This brief looks among 13 crystals of four elements for one with a mean nearest-neighbour distance of 2.247 Å, with a tolerance of 0.020 Å. Runs use MACE-MPA-0+D3(BJ) in MACE, one candidate at a time. For guidance, here is the mean atomic mass of each candidate, known beforehand.

```
candidate            mean atomic mass (u)
Al2In2As3P (Pmm2)                      67
BaSrZr2O6 (Amm2)                       50
ZnCdGeO4 (Pmma)                        45
Sr2ZrTiO6 (P4/mmm)                     41
Zn3HgTe2S2 (Cm)                        90
ScIn2Cu3O6 (C2/m)                      47
CuSbPCl (P3m1)                         63
NbAlSi2O8 (I-4m2)                      25
LaY2AlO6 (Cm)                          44
Be4CdTe4S (Imm2)                       69
YScAl2O6 (P-3m1)                       28
CaSnBi2O6 (R-3)                        67
ZrTi2Pb3O9 (P4/mmm)                    64
```

Earlier results for crystals of four elements show that those with a higher mean atomic mass mostly have a larger mean nearest-neighbour distance. I use this to guide the choice. My first run is for ScIn2Cu3O6. The mean nearest-neighbour distance is 1.928 Å. Below the target, so the next candidate should have a higher mean atomic mass. Al2In2As3P, at 67 u, gives 2.464 Å. The linear estimate from the last two runs is a mean atomic mass near 59 u. The closest remaining candidate is CuSbPCl, at 63 u. It gives 2.509 Å. Against the rule of thumb, CuSbPCl moved the value away from the target. The mean atomic mass does not decide everything. To bring the value down toward the target, we try BaSrZr2O6, with a lower mean atomic mass of 50 u. The result is 2.234 Å. This crystal fits the requirement. Search complete.